This search asks which of 9 crystals that contain tin has a density of states near the Fermi level of 0.37 states/eV per atom to within 0.01 states/eV per atom. Candidates are calculated one by one with r2SCAN, using the unnamed plane-wave code. All calculations start from structures relaxed with LDA.

For guidance, the table below gives the known mean atomic mass of each candidate.

```
candidate    structure  mean atomic mass (u)
Si3Ge3Sn2C2        R3m                  56.4
SiSn2C             R3m                  69.4
Si3Sn2Pb2C3        R3m                  77.2
In2SiSnO6         I4/m                  47.2
Hf2Sn2Pb3C3        R3m                 125.2
Hf3Ge2Sn2C3        R3m                  95.4
Cu2AgSn         P2_1/m                  88.4
NiAuSn8           C222                 120.5
Si3Ge2Sn2C3        R3m                  50.3
```

The choice is guided by a trend seen in earlier results for crystals that contain tin: a higher mean atomic mass mostly means a higher density of states near the Fermi level.

Our first choice is Si3Ge2Sn2C3, with a result of 0.16 states/eV per atom.

That falls short. A crystal with a higher mean atomic mass is next, namely NiAuSn8 at 120.5 u, giving 0.33 states/eV per atom.

Since the value is too low, we move to Hf2Sn2Pb3C3, which has a higher mean atomic mass (125.2 u). The result is 0.45 states/eV per atom.

The search ends here without a match. Going by the results so far and the rule that guided the search, the crystal we want should have a mean atomic mass between 120.5 u and 125.2 u, but none of the candidates we have not yet tried falls in that range. The closest result was that of NiAuSn8, at 0.33 states/eV per atom.